This search looks for a crystal with a lattice parameter a of 5.0081 Å, within 0.0700 Å, among 10 crystals of space group Pa-3. The lattice parameter a is calculated with SCAN in VASP 6.6.1, one candidate at a time. The table below gives the known mean atomic mass of each candidate.

```
candidate	mean atomic mass (u)
RuSe2	86.34
AlHO2	15.00
SnO2	50.24
NiTe2	104.63
PtTe2	150.09
NbO2	41.63
AlAs	50.95
PdTe2	120.54
OsSe2	116.06
HgSe2	119.51
```

Among crystals of space group Pa-3, a higher mean atomic mass mostly goes with a larger lattice parameter a. The search uses this to choose the next candidate.

The first calculation is for SnO2. The lattice parameter a is 5.1033 Å.

The value is too high. NbO2 is calculated next, because its mean atomic mass of 41.63 u is lower. The result is 5.0476 Å.

This crystal meets the tolerance. The search among candidates is complete.